At which biaxial strain in the (001) plane does the band gap of Y2Mn2O7 (Fd-3m) reach 2.068 eV, to within 0.020 eV? Calculations with SCAN in VASP are used to find out. The geometries were not relaxed with the method used here but beforehand with PBEsol. Only the settings -1.5, -0.75, 0, +0.75 and +1.5 % are available for calculation.

The search starts at 0 %. The result there is 2.179 eV. This is above the target. With only one result, the direction is not yet known, so a second run at +0.75 % is needed. It yields 2.104 eV. The last step went the right way but not far enough, so the next run is at +1.5 %, further on. It gives 2.018 eV. Since +0.75 % and +1.5 % are adjacent settings whose results lie on opposite sides of 2.068 eV, and neither is close enough, no setting satisfies the tolerance. The best available is +0.75 %, which gives 2.104 eV. Linear interpolation suggests the target would lie at about +1.06 %.